### Screening crystals with the wurtzite structure that contain selenium for a target band gap

This search covers 9 crystals with the wurtzite structure that contain selenium. The target band gap is 3.4 eV, within 0.1 eV. Candidates are calculated one after the other with r2SCAN in GPAW. For every candidate, the mean atomic mass is known in advance. It is listed below.

\begin{tabular}{lr}
\hline
candidate & mean atomic mass (u) \\
\hline
GeSe & 75.8 \\
BeSe & 44.0 \\
PdSe & 92.7 \\
CdSe & 95.7 \\
YSe & 83.9 \\
MgSe & 51.6 \\
ZnSe & 72.2 \\
MnSe & 67.0 \\
HgSe & 139.8 \\
\hline
\end{tabular}

Guide for the search: in earlier results for crystals with the wurtzite structure that contain selenium, the band gap is mostly smaller where the mean atomic mass is higher.

Run 1 is for GeSe. It gives 0.9 eV.

Below the target. Next candidate: BeSe, with a lower mean atomic mass of 44.0 u. Result: 3.7 eV.

A straight line through the last two results puts the target at a mean atomic mass of about 47.4 u. Of the candidates left, MgSe comes nearest with 51.6 u, and it gives 3.4 eV.

It meets the target of 3.4 eV within the tolerance. The search stops after three runs.